The aim was to find which of 10 crystals that contain germanium had a formation energy of -0.71 eV/atom, within 0.10 eV/atom. The formation energy was calculated for one candidate at a time with MACE-MPA-0 in MACE. Each candidate's volume per atom, as obtained in earlier calculations, is given in the following table.

| candidate | volume per atom (Å³) |
|---|---|
| CoNiSiGe (Pmc2_1) | 12.63 |
| ZrTiGe2O8 (P2/m) | 10.85 |
| Si3Ge3Sn2 (Pm) | 25.04 |
| Si5Ge6Pb (P3m1) | 23.29 |
| NbReGe4 (C2/m) | 15.59 |
| Nb2W2Si7Ge (Pm) | 14.17 |
| Ge2Bi2S5 (Cm) | 26.05 |
| LaNbGe2O8 (I-4m2) | 13.10 |
| Co8Si7Ge (R3) | 10.93 |
| SiGe4Sn (P2_1) | 24.60 |

Earlier data on crystals that contain germanium linked a larger volume per atom with a higher formation energy in most cases. This relation, limited to crystals that contain germanium, directed the search.

The search began with CoNiSiGe, which gave -0.40 eV/atom.

Above target, so the search moved to a smaller volume per atom: ZrTiGe2O8 (10.85 Å³) gave -2.51 eV/atom.

Since the value fell short of the target, Co8Si7Ge was chosen for its larger volume per atom of 10.93 Å³. Its result was -0.56 eV/atom.

After three runs, no crystal was found. The results and the search rule placed the volume per atom of the wanted crystal between 10.85 Å³ and 10.93 Å³, and none of the remaining candidates lay in that interval. The nearest value came from Co8Si7Ge, with -0.56 eV/atom.